The task is to find, among 11 crystals that contain tin, a crystal whose effective electron mass is 0.259 mₑ to within 0.020 mₑ. Candidates are computed one by one with LAK in VASP 6.6.1.

The following table collects the band gap of the candidates, as found in earlier calculations.

| candidate | band gap (eV) |
|---|---|
| Na2WSnO6 (R-3) | 3.4 |
| K2SnCl6 (Fm-3m) | 3.1 |
| Si3SnC4 (P-43m) | 2.4 |
| Hf3SnO8 (C222) | 4.8 |
| MgSn2O5 (Cmcm) | 2.8 |
| BaSn2PbO6 (Pmm2) | 1.9 |
| SnSiO4 (F-43m) | 3.7 |
| CsKSn2P2 (P3m1) | 1.0 |
| HfTiSn2O8 (C2/m) | 2.7 |
| ZnGa2SnN4 (Pm) | 0.8 |
| SnSiO4 (I-4) | 3.9 |

We choose with a rule drawn from earlier results for crystals that contain tin: a larger band gap mostly means a larger effective electron mass. Our first choice is HfTiSn2O8. Its effective electron mass is 0.721 mₑ. Too high. The next candidate, ZnGa2SnN4, has a smaller band gap (0.8 eV) and gives 0.128 mₑ. Fitting a straight line to the last two results gives a band gap of about 1.2 eV for the target. The best match left is CsKSn2P2, with 1.0 eV, and it gives 0.173 mₑ. To bring the value up, we pick BaSn2PbO6, whose band gap of 1.9 eV is larger. This yields 0.258 mₑ. This is the crystal we were looking for, and the search ends here.